Question: at which pressure does the mean nearest-neighbour distance of ZrHfGe2O8 (I-4) reach 1.851 Å, within 0.001 Å? The answer is obtained from PBE calculations in CP2K 2026.2. Calculations are available only at 0, 2.5, 5 and 10 GPa.

At 0 GPa, the calculation yields 1.857 Å. It is known that pressure usually brings the atoms closer together. As the value so far is too high, the search continued with 5 GPa. The result was 1.847 Å. A straight line through the last two runs reaches the target at about 3.0 GPa. The nearest available setting is 2.5 GPa, which gives 1.852 Å. The deviation from the target 1.851 Å is within the tolerance, so the search stops here.